### Volume per atom of Zr3Hf3N4 (Cm) as a function of strain along [001] under uniaxial stress

This part of the data set records a search for the strain along [001] under uniaxial stress that brings the volume per atom of Zr3Hf3N4 (Cm) to 14.417 Å³, to within 0.010 Å³, using calculations with PET-OMat-S in UPET 0.3.1. Because runs are possible only at -2, -1, 0, +1 and +2 %, any setting outside this list lies beyond what the data set can address.

The initial run is made at 0 % and gives 14.276 Å³.

The value so far was too low, and since stretching a crystal usually gives it more volume, the search moved to +2 %, which gave 14.424 Å³.

With 14.424 Å³ at +2 %, the target is met, after two runs in total.